At which strain along [010] under uniaxial stress does the density of ZnSnO3 (C2/m) reach 6.393 g/cm³, within 0.005 g/cm³? Calculations with rigid-ion Morse in LAMMPS 22 Jul 2025 can answer this. Runs were possible at a fixed set of settings only. These were -2, -1, 0, +1 and +2 %.

We start at -2 %. The result is 6.410 g/cm³. The search tries -1 % next and gets 6.384 g/cm³. The reason for this choice is simple. The value was too high, and stretching a crystal usually lowers its density. So the search stops here. The results for -2 % and -1 %, which are neighbours, enclose 6.393 g/cm³. Still, neither is within the tolerance. The closer result belongs to -1 %: 6.384 g/cm³. A straight line between the two would meet the target at about -1.3 %.